Effect of share of Al replaced by Ga on the band gap of Al2TeSe (single layer)

At which share of Al replaced by Ga does the band gap of Al2TeSe (single layer) reach 1.76 eV, within 0.02 eV? Calculations with vdW-DF2 in SIESTA answer this question. With PBEsol, the crystal structures had been relaxed prior to the calculations reported here. Only the following settings are available for the runs: 0, 25, 50, 75 and 100 %.

Starting at 100 %, the calculation yields 1.32 eV.

A value that is too low, from a first run at an extreme setting, leaves settings on one side only. Next in line was 75 %, which gave 1.54 eV.

According to a straight line through the last two runs, about 50 % should meet the target. The run at 50 %, the closest setting, gives 1.56 eV.

Still short of the target after a step in the right direction, the search moves on to 0 %, which gives 1.79 eV.

At 25 %, between 0 % and 50 %, where the target is bracketed, the value is 1.75 eV.

This meets the target: at 25 %, the value is 1.75 eV, after five runs in total.

Between the runs, interpolation gives about 18.8 % for exactly 1.76 eV.